### Finding the biaxial strain in the (110) plane that gives AuPt (P4/mmm) a chosen strain normal to the plane

Our target is a strain normal to the plane of 0.70 % for AuPt (P4/mmm), with a tolerance of 0.20 %. The setting we vary is the biaxial strain in the (110) plane, and each run uses PBEsol in VASP 6.6.1. Runs are limited to -1, -0.5, +0.5 and +1 %, and no other setting can be chosen.

Our first setting is -1 %. The result is 1.63 %.

So far the result is too high, and a crystal that is stretched in a plane usually gets thinner across it. The search therefore moves to -0.5 %, on the side that corrects this, and obtains 0.81 %. The result is within the tolerance, which ends the search.